The aim here is to find the biaxial strain in the (0001) plane at which Fe4Si3Ge (R3) has a density of 7.047 g/cm³, give or take 0.020 g/cm³. Each run uses PBEsol in VASP. Runs can be done only at -2, -1, 0, +1 and +2 %, and at no other settings.

We start at -1 %, which gives 7.257 g/cm³. The current value is too high. It is known that stretching a crystal usually lowers its density, so 0 % is the sensible next setting. It gives 7.158 g/cm³. A straight line through the last two runs reaches the target at about +1.1 %. The nearest available setting is +1 %, which gives 7.059 g/cm³. This is close enough to 7.047 g/cm³, and the search ends.